Question: at which isotropic strain does the pressure of PbSe (rock salt) reach −1.01 GPa, within 0.08 GPa? Calculations with PBE in the unnamed code answer it. Runs are possible only at +0.57, +0.73, +0.93 and +4.95 %.

A run at +4.95 % opens the search with −4.89 GPa. Because compressing the lattice raises the pressure, a value that is too low calls for a step toward +0.93 %. That run yields −1.22 GPa. A straight line through the last two runs reaches the target near +0.70 %. The nearest available setting is +0.73 %, which gives −0.98 GPa. The result is close enough to the target of −1.01 GPa. The search stops here.